At which biaxial strain in the (110) plane does the in-plane stress of Cd2SiSnP4 (I-4) reach −1.77 GPa, within 0.30 GPa? We answer this with PBEsol calculations in the unnamed plane-wave code. The settings you can choose from are -2.4, -1.2, +1.2 and +2.4 %, and nothing in between can be run.

The first run, at −2.4 %, gives −3.25 GPa. At this point the result is too low, and more stretching needs more tensile stress. The search therefore continues with +1.2 %, which yields 1.59 GPa. A straight line through the last two runs reaches the target at about −1.3 %. The nearest available setting is −1.2 %, which gives −1.63 GPa. This is within the tolerance, so the search ends here.